The question is at what share of Si replaced by Ge the lattice parameter b of ZrSi2 (Cmcm) reaches 3.75 Å, to within 0.01 Å. It is answered by calculations with r2SCAN in the unnamed plane-wave code. The set-up allows 0, 12.5, 62.5, 87.5 and 100 % only, so any answer has to come from one of these.

First run at 62.5 %: 3.73 Å.

That is too low, and one run does not show which way to go, so a second run is made at 100 %. It gives 3.77 Å.

The last two runs, joined by a straight line, point to roughly 81 %. Running at 87.5 %, the nearest available, gives 3.75 Å.

That is within the tolerance of the target, so the search stops here after three runs.

All runs so far, in the order they were made:

```
share replaced (%)  b (Å)
62.5                 3.73
100                  3.77
87.5                 3.75
```